For NiO (single layer), we look for the share of Ni replaced by Cd that gives a lattice parameter a of 2.9826 Å (within 0.0200 Å). Calculations with PBE in VASP 6.6.1 will tell us. Keep in mind that we cannot pick any setting we like. Runs exist for 0, 25, 50 and 100 % and nothing else.

We start at 0 %. The result is 2.7067 Å.

We started at the extreme setting. The value was too low. So we can only move in one direction, and 25 % comes next. It gives 2.8295 Å.

Draw a straight line through the last two runs. It reaches the target at about 56 %. The nearest available setting is 50 %. It gives 2.9833 Å.

This is within the tolerance, and the search ends. In total we made three runs.

The runs above are summarised below. Read the table from top to bottom to follow the order of work.

```
share replaced (%)   a (Å)
0                   2.7067
25                  2.8295
50                  2.9833
```